This page records a search among 10 crystals that contain phosphorus for a maximum zone-centre phonon frequency without LO shift of 704.5 cm⁻¹, with a tolerance of 9.0 cm⁻¹. Each candidate is calculated in turn with PBEsol in VASP 6.6.1. From previous calculations, the mean nearest-neighbour distance of each candidate is as follows.

| candidate | structure | mean nearest-neighbour distance (Å) |
|---|---|---|
| CaYPS | P4/mmm | 2.803 |
| B2SbP | P-4m2 | 2.065 |
| AuSi2P3 | Imm2 | 2.261 |
| Al3InP4 | I-42m | 2.387 |
| CsZnP | P-6m2 | 2.800 |
| Ga3CuP2S2 | P-4m2 | 2.311 |
| In2SbP | R-3m | 2.810 |
| GaTlAsP | P3m1 | 2.489 |
| Al4AsP3 | Cm | 2.377 |
| InSiP | R3m | 2.417 |

Among crystals that contain phosphorus, a larger mean nearest-neighbour distance has mostly gone with a lower maximum zone-centre phonon frequency without LO shift in earlier results. We use this to choose the next candidate.

For In2SbP, the first candidate, the calculated maximum zone-centre phonon frequency without LO shift is 184.0 cm⁻¹. This is below the target, so we move to a crystal with a smaller mean nearest-neighbour distance, namely B2SbP (2.065 Å), which gives 703.8 cm⁻¹. This is the crystal in question, found after two runs.